Among 11 antimony-doped crystals, a crystal with a substitution energy of 1.12 eV (tolerance 0.10 eV) is sought. Candidates are calculated one after the other with PBEsol using VASP 6.6.1.

The distance to the site's neighbours of each candidate is known from earlier calculations and is listed in the following table.

```
candidate  crystal structure                                                             defect  mean distance to neighbours (Å)
NaPN2                  I-42d                                         Sb-doped, cell of 32 atoms                             1.96
Al3Pd4Ge                  R3                                         Sb-doped, cell of 32 atoms                             2.69
Mg2SiGeN4               P2_1                                         Sb-doped, cell of 32 atoms                             2.07
YAl2Ru3               P6/mmm                                         Sb-doped, cell of 36 atoms                             2.57
Pb5Se4S                 R-3m                                         Sb-doped, cell of 30 atoms                             2.91
CdTe                    Imm2  Sb-doped, +1% biaxial strain in the (110) plane, cell of 32 atoms                             2.74
La2SeO2                P-3m1                                         Sb-doped, cell of 30 atoms                             3.21
ZrCo2Si2              I4/mmm                                         Sb-doped, cell of 25 atoms                             2.42
CsBi2            cubic Laves                                         Sb-doped, cell of 24 atoms                             3.37
SiGe5N8                   Pm                                         Sb-doped, cell of 28 atoms                             2.05
HfSnTe2S2               Imma                                         Sb-doped, cell of 24 atoms                             2.96
```

The choice is guided by earlier results for antimony-doped crystals, in which the substitution energy is mostly lower where the distance to the site's neighbours is larger.

1. The search is begun with Sb-doped CsBi2, for which 0.10 eV is obtained.
2. The value falls short of the target. Next, Sb-doped HfSnTe2S2 is chosen for its smaller distance to the site's neighbours (2.96 Å), and 1.11 eV is obtained.

The target, 1.12 eV, is met by this crystal, which is therefore the one sought.